Which of 12 crystals that contain indium has a band gap of 3.66 eV, within a tolerance of 0.20 eV? To answer this, the band gap is computed for each candidate in turn with HSE06 in VASP 6.6.1. The calculations rest on crystal structures obtained beforehand by relaxation with PBEsol.

The candidates and their known values of the mean atomic mass are presented in the following table.

\begin{tabular}{lrr}
\hline
candidate & structure & mean atomic mass (u) \\
\hline
AlInSbAs & R3m & 84.6 \\
YGa2InO6 & P-3m1 & 43.9 \\
ScInO3 & R32 & 41.6 \\
MgIn2Te4 & I-4 & 109.2 \\
In2Si2O7 & C2/m & 36.2 \\
InF3 & P-3m1 & 43.0 \\
AlIn2As3 & Imm2 & 80.2 \\
In2Cu2Te3S & C2 & 96.4 \\
AlGaIn2N4 & P1 & 47.8 \\
GaInO2 & P6\_3/mmc & 54.1 \\
InSe & NiAs type & 96.9 \\
Al2GaInSe6 & Pm & 71.2 \\
\hline
\end{tabular}

The choice of candidates rests on earlier findings for crystals that contain indium, according to which their mean atomic masses and band gaps mostly vary in opposite directions.

1. The first calculation concerns AlGaIn2N4 and yields a band gap of 1.66 eV.
2. Because this value is below the target, the next calculation concerns In2Si2O7, whose mean atomic mass is lower, at 36.2 u. It returns 4.77 eV.
3. A straight line through the last two results places the target at a mean atomic mass of about 40.3 u. Among the remaining candidates, ScInO3 comes nearest, with 41.6 u, and gives 4.49 eV.
4. This result is too high, so a crystal with a higher mean atomic mass is taken next: YGa2InO6, whose mean atomic mass is 43.9 u. It gives 3.57 eV.

This crystal is therefore the one sought, and the search concludes.